Density of TaCr2WP4 (Amm2) as a function of pressure

For TaCr2WP4 (Amm2), the pressure is sought that gives a density of 8.97 g/cm³, with a tolerance of 0.02 g/cm³. All runs use r2SCAN in GPAW. No setting other than 0, 3, 6 and 9 GPa can be used in the runs.

Starting at 9 GPa, the calculation yields 9.32 g/cm³.

At this stage the result is too high, and pressure raises the density. Setting 3 GPa is therefore run next. It gives 9.08 g/cm³.

The last two runs, joined by a straight line, place the target at about 0.3 GPa. At 0 GPa, the nearest setting available, the result is 8.96 g/cm³.

The value is within the tolerance, which ends the search after three runs.